We look for the pressure at which BaTe (rock salt) has a volume per atom of 40.8 Å³, within 0.2 Å³. The runs use PBEsol in Quantum ESPRESSO 7.5. The search is limited to 0, 1, 2 and 3 GPa. Runs at other settings are not possible.

Starting at 0 GPa yields 41.9 Å³. The current value is too high, and pressure lowers the volume per atom. We therefore try 2 GPa and get 39.7 Å³. The linear estimate is about 1.0 GPa. We use 1 GPa, the nearest setting, and obtain 40.7 Å³. That matches 40.8 Å³ within the tolerance, and the search is done.